To find which of 10 crystals of space group C2 has a minimum optical phonon frequency of 103 cm⁻¹ within 4 cm⁻¹, we run PET-MAD-S 1.6 calculations in UPET, one candidate at a time. For reference, the following table lists the bulk modulus of each candidate, taken from earlier calculations.

| candidate | bulk modulus (GPa) |
|---|---|
| In2AsP | 60 |
| Sc3Ga2InN6 | 214 |
| Al4N3F3 | 129 |
| Al3InCd2Se8 | 36 |
| Ta2Nb2AsP3 | 168 |
| Li2In2SeS3 | 39 |
| Cd2Pb2Sb3P | 41 |
| In4N3F3 | 130 |
| Ga4N3F3 | 149 |
| TiTaSi3Ge | 147 |

Earlier results for crystals of space group C2 show that those with a higher bulk modulus mostly have a higher minimum optical phonon frequency, which helps guide the choice here.

The search opens with Li2In2SeS3, and its minimum optical phonon frequency is 82 cm⁻¹. Too low, so a higher bulk modulus is called for. The next choice is In2AsP, at 60 GPa, and it yields 54 cm⁻¹. Here the trend fails: In2AsP lands further from the target, so factors other than the bulk modulus must play a part. The search goes on. With the result below the target, we try In4N3F3, whose bulk modulus of 130 GPa is higher. Its result is 102 cm⁻¹. This crystal fits the target of 103 cm⁻¹, which ends the search.